**Search for a target maximum zone-centre phonon frequency without LO shift among crystals of the WC type**

Which of 15 crystals of the WC type has a maximum zone-centre phonon frequency without LO shift of 299.86 cm⁻¹, within 10.00 cm⁻¹? The maximum zone-centre phonon frequency without LO shift is calculated with r2SCAN in the unnamed plane-wave code, one candidate at a time.

Below, each candidate is listed with its known mean atomic mass.

\begin{tabular}{lr}
\hline
candidate & mean atomic mass (u) \\
\hline
LiPd & 56.68 \\
InHg & 157.70 \\
CuPt & 129.31 \\
InPd & 110.62 \\
RuW & 142.45 \\
MoSb & 108.86 \\
AgSb & 114.81 \\
GaAg & 88.80 \\
CdPd & 109.41 \\
AlCu & 45.26 \\
ZnPt & 130.23 \\
VSe & 64.96 \\
TiC & 29.94 \\
TiSe & 63.42 \\
VN & 32.47 \\
\hline
\end{tabular}

Among crystals of the WC type, a higher mean atomic mass has mostly gone with a lower maximum zone-centre phonon frequency without LO shift in earlier results. The search uses this to pick the next candidate.

For AgSb, the first candidate, the maximum zone-centre phonon frequency without LO shift comes out as 117.29 cm⁻¹.

The target lies above this value, so LiPd, at a lower mean atomic mass of 56.68 u, is calculated next: 396.35 cm⁻¹.

A linear estimate from the last two results gives a mean atomic mass of about 76.78 u. Of the remaining candidates, VSe (64.96 u) is closest. It yields 302.41 cm⁻¹.

The search ends with this crystal, which meets the target of 299.86 cm⁻¹ after three runs.